# Search among crystals of space group F-43m that contain platinum for a target volume per atom

Among 13 crystals of space group F-43m that contain platinum, one with a volume per atom of 15.166 Å³ within 0.200 Å³ is sought. MACE-MPA-0 calculations in MACE treat one candidate at a time.

The mean atomic mass is already known for each candidate:

```
candidate  mean atomic mass (u)
MnGaAgPt                  106.9
MnGaFePt                   93.9
NiCu2Pt                    95.2
ScInPdPt                  115.3
AuPdPtSn                  154.3
GdMgHgPt                  144.3
MgGaAgPt                   99.2
AlCoAgPt                   97.2
Mn2PdPt                   102.8
GaNiCuPt                   96.8
Fe2PtSn                   106.4
NaPtRhBi                  132.5
LiPtRhBi                  128.5
```

Among crystals of space group F-43m that contain platinum, a higher mean atomic mass has mostly gone with a larger volume per atom in earlier results. The choice of the next candidate relies on this, within crystals of space group F-43m that contain platinum only.

Starting with MnGaAgPt, the calculated volume per atom is 15.652 Å³.

Too high: the search moves to a lower mean atomic mass, choosing Mn2PdPt (102.8 u). The result is 15.063 Å³.

The value lies within the tolerance, so this crystal is the answer to the search.